Which of 9 crystals of three elements has a longitudinal speed of sound of 2.69 km/s, within 0.08 km/s? We calculate the longitudinal speed of sound with SevenNet-l3i5 in SevenNet, one candidate after another. The table below collects the volume per atom of every candidate from earlier calculations.

| candidate | structure | volume per atom (Å³) |
|---|---|---|
| ErYCu2 | Heusler | 20.639 |
| Fe6SiSn | R-3m | 12.454 |
| MnGa2O4 | spinel | 11.291 |
| Lu3TaO7 | Cmmm | 13.015 |
| HfWN2 | P-3m1 | 11.282 |
| Cd4PbS5 | C2/m | 22.034 |
| AlCoAg | R3m | 14.933 |
| Cu9Ag3Sn4 | Pm | 15.724 |
| Si2Te3S | C2 | 32.764 |

Earlier results establish a rule that holds for crystals of three elements: as the volume per atom rises, the longitudinal speed of sound mostly falls. This rule steers the search.

Our first calculation, for Fe6SiSn, gives a longitudinal speed of sound of 5.19 km/s. To bring the result down, we take a crystal with a larger volume per atom, namely Si2Te3S at 32.764 Å³. Its result is 2.66 km/s. This crystal meets the target of 2.69 km/s, and the search stops.